Screening crystals of three elements for a target mean nearest-neighbour distance

The aim is to find which of 13 crystals of three elements has a mean nearest-neighbour distance of 2.4492 Å, within 0.0300 Å. The mean nearest-neighbour distance is calculated with SOGGA in VASP 6.6.1, one candidate at a time.

The table below gives the known mean atomic mass of every candidate.

```
candidate,mean atomic mass (u)
MgCdSe2 (Cm),73.66
Ni2Pd4Ge3 (Amm2),84.55
CaCuBi (P6_3mc),104.20
Rh2WMo (P4/mmm),121.40
V2Ir3Ru3 (R-3m),122.72
TiTaSi4 (P2/c),56.86
CaHfN2 (R-3m),61.65
Lu2SeS (P4/mmm),115.24
NbCo6Mo (P4/mmm),67.81
WSiO4 (I4_1md),45.99
W3SiO8 (Immm),58.97
Mn3Al2Re (Amm2),67.50
LaTaO4 (P2/c),63.98
```

In earlier results for crystals of three elements, candidates with a higher mean atomic mass have mostly had a larger mean nearest-neighbour distance. This is used here to narrow the choice.

For WSiO4, the first candidate, the result is 1.7920 Å.

Since the last result is too low, CaCuBi is chosen next for its higher mean atomic mass of 104.20 u. The calculation gives 2.8144 Å.

A straight line through the last two results puts the target at a mean atomic mass of about 83.41 u. Of the candidates left, Ni2Pd4Ge3 (84.55 u) comes nearest, and it gave 2.4637 Å.

Its result matches the target of 2.4492 Å within the tolerance, so the search stops after three runs with this crystal.